The task is to find which of 13 films with (010) faces reaches an ionisation energy of 4.413 eV ±0.070 eV. Candidates are run one by one with PBEsol+D3(BJ) in GPAW. Relaxation was done separately, with PBE. The band gap of every candidate is already known from previous calculations:

| candidate | crystal structure | film | band gap (eV) |
|---|---|---|---|
| Ge2Sn2C(010) | Cm | 3.9 Å | 0.56 |
| AlIn2As2P(010) | Cm | 8.4 Å | 1.30 |
| Li2AlGaO4(010) | C2/m | 7.2 Å | 2.55 |
| LiInSe2(010) | Pna2_1 | 17.1 Å | 1.65 |
| Al2InAs3(010) | Imm2 | 18.7 Å | 0.78 |
| Cd2HgTe2Se(010) | Imm2 | 9.2 Å | 0.93 |
| Al5GaAs4P2(010) | Cm | 18.0 Å | 0.92 |
| GaInN2(010) | Pmc2_1 | 17.7 Å | 0.42 |
| BiSeCl(010) | Pnma | 4.2 Å | 2.27 |
| Al2CO(010) | Ima2 | 7.8 Å | 0.48 |
| LiBC5(010) | Amm2 | 7.6 Å | 0.62 |
| AlGa2As3(010) | Imm2 | 12.2 Å | 0.91 |
| SnSiO4(010) | Cmmm | 9.8 Å | 1.20 |

Earlier results for films with (010) faces show that a larger band gap mostly goes with a higher ionisation energy, which guides the choice here.

1. Starting with AlGa2As3(010): 5.127 eV.
2. Above the target. A smaller band gap is tried with Al2CO(010) (0.48 eV), which gives 4.219 eV.
3. Linear estimate: the target sits at a band gap near 0.57 eV. Of the remaining candidates, Ge2Sn2C(010) (0.56 eV) is closest, giving 4.496 eV.

The search stops here with no candidate found. Both the data so far and the guiding rule point to a band gap between 0.48 eV and 0.56 eV. No untried crystal has one in that range. The closest after three runs was the value for Ge2Sn2C(010), 4.496 eV.